Density of TiPbSeC (R3m) as a function of biaxial strain in the (0001) plane

Using VASP with rev-vdW-DF2, runs for TiPbSeC (R3m) at different values of biaxial strain in the (0001) plane are made until the density comes within 0.010 g/cm³ of 5.759 g/cm³. Only -1.5, -0.75, 0, +0.75 and +1.5 % are available as settings for the runs.

At 0 %, the first calculation returns 5.839 g/cm³. Result too high at this point. It is known that stretching a crystal usually lowers its density. Following that, +1.5 % was tried and gave 5.730 g/cm³. From the last two runs, a linear estimate gives roughly +1.10 %. The closest setting that can be run is +0.75 %, and it yields 5.784 g/cm³. No setting meets the tolerance. +0.75 % and +1.5 % are neighbours and bracket 5.759 g/cm³, yet both miss. The nearer one is +0.75 %, with 5.784 g/cm³. Linear interpolation puts the target at roughly +1.10 %.